Biaxial strain in the (001) plane required for a target volume per atom of YAl4GaN6 (Cm)

Calculations with PBE in VASP determine the biaxial strain in the (001) plane at which the volume per atom of YAl4GaN6 (Cm) comes to 12.02 Å³, within 0.01 Å³. Settings other than -0.5, 0, +0.5 and +1 % are not available.

First run: 0 %, with 11.95 Å³. So far the value is too low, and stretching a crystal usually gives it more volume. This points to +1 %, which gives 12.10 Å³. A linear estimate from the last two runs puts the target near +0.47 %. The closest setting available is +0.5 %, which gives 12.02 Å³. This meets the target within the tolerance, and no further runs are needed.